# Matching a wanted minimum direct gap within crystals of three elements: a computational search

Among 12 crystals of three elements, we look for a minimum direct gap of 1.27 eV, allowing 0.07 eV. Candidates are calculated one after another with PBE+D3 in SIESTA 5.4.2. All structures had been relaxed with PBE+D3(BJ) before these calculations. For all candidates, the mean atomic mass is known in advance:

| candidate | structure | mean atomic mass (u) |
|---|---|---|
| AlInS3 | Cm | 48 |
| SnPbO3 | Cmcm | 75 |
| SiGeP2 | Cm | 41 |
| Ge2AsP | Cm | 63 |
| Bi3SbTe6 | R3m | 151 |
| MgSbSe3 | R-3 | 77 |
| Bi4Sb2Te9 | C2/m | 149 |
| SiPbO3 | Cmcm | 57 |
| AlGaTe2 | P3m1 | 88 |
| Ga3InTe4 | P3m1 | 104 |
| GaIn3S4 | Cm | 68 |
| Ga3InSe4 | P3m1 | 80 |

Since earlier results for crystals of three elements mostly pair a higher mean atomic mass with a smaller minimum direct gap, we choose candidates accordingly.

Our first calculation, for AlGaTe2, yields 1.09 eV. The result is below the target. Next is MgSbSe3, with a lower mean atomic mass of 77 u, giving 1.11 eV. The value is too low, and GaIn3S4, having a lower mean atomic mass of 68 u, is therefore examined. It gives 0.90 eV. For GaIn3S4, the value went the wrong way despite its mean atomic mass, which shows that other factors matter too. The search goes on. Since the value falls short, we try AlInS3, whose mean atomic mass is lower at 48 u. It gives 1.94 eV. The last two results point, on a straight line, to a mean atomic mass of about 61 u. The nearest remaining crystal is Ge2AsP, with 63 u, giving 0.38 eV. By a linear estimate the target lies at a mean atomic mass of about 54 u. SiPbO3 (57 u) is the nearest candidate left and gives 1.25 eV. This is the crystal we were after, which completes the search.